**Candidates for a target elastic constant C11 among crystals that contain calcium**

Among 11 crystals that contain calcium, one with an elastic constant C11 of 353.37 GPa, within 4.00 GPa, is sought. Calculations use SevenNet-0+D3(BJ) in SevenNet, one candidate per run.

For each candidate, mean nearest-neighbour distance is already available from earlier calculations:

| candidate | structure | mean nearest-neighbour distance (Å) |
|---|---|---|
| Ca2NCl | P-3m1 | 2.56 |
| Ca2HN | P-3m1 | 2.46 |
| CaInAs | P3m1 | 2.83 |
| SrCaHf2O6 | P4/mmm | 2.21 |
| Ca3Ga2Cl2O5 | I4/mmm | 2.22 |
| CaZnCdTe3 | P3m1 | 2.78 |
| Ca2NF | P-3m1 | 2.44 |
| CaZrI2O2 | P4mm | 2.53 |
| CaWS4 | I4_1/a | 2.33 |
| Ca4SbAsO | I4mm | 2.59 |
| K2CaH2I2 | P4/mmm | 2.80 |

The choice of candidate follows a trend seen in earlier results for crystals that contain calcium. There, a larger mean nearest-neighbour distance mostly comes with a lower elastic constant C11.

The search starts with CaWS4, which gives 62.21 GPa. The last value is too low. Moving to a smaller mean nearest-neighbour distance, the next candidate is SrCaHf2O6, with 2.21 Å. It gives 352.92 GPa. This crystal satisfies the requirement, so no further candidates are checked. Total: two runs.